Determination of the pressure at which MgO (rock salt) attains a specified shear modulus

At which pressure does the shear modulus of MgO (rock salt) come to 134.73 GPa, to within 0.50 GPa? This is answered here by PBEsol calculations using VASP 6.6.1. Calculations are available only at the settings 0, 1.5, 3 and 4.5 GPa.

At 0 GPa, a value of 127.59 GPa is obtained.
At the outermost setting used in the first run, the value came out too low, which leaves only the settings on one side. Of these, 1.5 GPa is taken next and gives 131.36 GPa.
A straight line through the last two runs reaches the target at about 2.8 GPa. The nearest available setting, 3 GPa, gives 134.76 GPa.
Agreement with the target within the tolerance is reached, and the search is closed, three runs having been made.